The question here is which of 14 crystals of four elements has an effective electron mass of 0.86 mₑ to within 0.09 mₑ. We calculate the effective electron mass candidate by candidate with PBE+U, using VASP. We used structures that had previously been relaxed with PBE.

The following table collects the band gap for each candidate, as obtained in earlier calculations.

| candidate | structure | band gap (eV) |
|---|---|---|
| ZrHf2TiO8 | P2 | 3.26 |
| Na6CuAgO4 | R-3 | 1.91 |
| ScInCu2O4 | P312 | 1.47 |
| ScInCu2O4 | P-31m | 1.51 |
| ZrHf2GeO8 | P2 | 3.66 |
| In2Cu2Te3S | C2 | 0.35 |
| Ba2SrHf3O9 | P4/mmm | 3.62 |
| Zn2GeSnO6 | R3 | 1.48 |
| ZrHf2SiO8 | P2 | 3.70 |
| HfTiMn2O6 | R3 | 2.77 |
| La2ScAlO6 | P4/mmm | 2.94 |
| ZrTiMn2O6 | R3 | 2.79 |
| SrZrAl2O6 | Imm2 | 3.54 |
| SrAl2SnO6 | Imm2 | 1.28 |

Earlier work on crystals of four elements shows that their band gap and effective electron mass mostly rise together: a larger band gap tends to mean a larger effective electron mass. This informs our choice.

1. We begin with ZrHf2GeO8, whose effective electron mass comes out at 1.04 mₑ.
2. To bring the result down, we pick a crystal with a smaller band gap, namely SrZrAl2O6 (3.54 eV), and obtain 1.28 mₑ.
3. SrZrAl2O6 does not follow the rule of thumb: its result lies further from the target, so the band gap is not the whole story. The search continues. Since the value is too high, the next candidate should have a smaller band gap. We chose La2ScAlO6, with 2.94 eV, and found 0.66 mₑ.
4. Following a straight line through the previous two results, the target lies at a band gap of about 3.13 eV. We therefore take ZrHf2TiO8, whose band gap of 3.26 eV is closest among the rest, and obtain 0.91 mₑ.

That result lies within the tolerance, which makes this crystal the one sought. The search took four runs in total.